### Which share of Cu replaced by Ni gives Cu3Sn (Pmmn) the desired lattice parameter c

For Cu3Sn (Pmmn), we search for the share of Cu replaced by Ni that gives a lattice parameter c of 4.7657 Å within 0.0050 Å. The runs use PBEsol in VASP. Calculations are available only at 0, 16.7, 50 and 100 %.

We start at 0 %. This gives 4.7754 Å.

The search began at an end of the available settings. That result exceeds the target. The next candidate is 50 %, on the only side left. It yields 4.6684 Å.

Since the target lies between the runs at 0 % and 50 %, we choose 16.7 %. It gives 4.7520 Å.

Results for 0 % and 16.7 % enclose the target of 4.7657 Å. These settings are neighbours, and both miss the tolerance. The best result is 4.7754 Å, for 0 %. Interpolating linearly gives an estimate of about 7 %.